Target: mean nearest-neighbour distance of Ge3Bi2Te6 (R3m) equal to 2.9506 Å within 0.0010 Å, varying biaxial strain in the (0001) plane. Method rev-vdW-DF2, code VASP. There are no runs outside -1.6, -0.8, 0, +0.8 and +1.6 %, so intermediate settings cannot be checked.

First run, at 0 %: 2.9624 Å. The value so far is too high. Since stretching a crystal usually moves its atoms apart, the next setting to try is −1.6 %, which gives 2.9503 Å. This meets the target within the tolerance. Total: two runs.